**Locating a crystal of a given electron affinity among sheets that contain nitrogen**

Which of 8 sheets that contain nitrogen reaches an electron affinity of 1.2 eV within 0.1 eV? We answer this by calculating each candidate in turn with HSE06@PBE in GPAW. The crystal structures stem from an earlier rev-vdW-DF2 relaxation. The table below lists the band gap of every candidate from earlier calculations.

| candidate | form | band gap (eV) |
|---|---|---|
| InB2N3 | single layer | 4.3 |
| BN | turned 180°, B over B | 5.5 |
| AsN | 3 layers | 2.3 |
| Ge2IN | single layer | 1.4 |
| MoSiH4N2 | single layer | 3.1 |
| Ge2BrN | single layer | 1.4 |
| LiH2NO3 | 2 layers | 4.4 |
| Ge2NCl | single layer | 1.4 |

Earlier work on sheets that contain nitrogen shows the electron affinity mostly falling as the band gap rises, so candidates with a larger band gap are expected to have a smaller electron affinity.

For MoSiH4N2, the first candidate, we obtain an electron affinity of 3.9 eV. Since the value lies above the target, we choose a larger band gap and calculate BN (5.5 eV), which gives 1.2 eV. This crystal is the one the search looks for, so it ends here.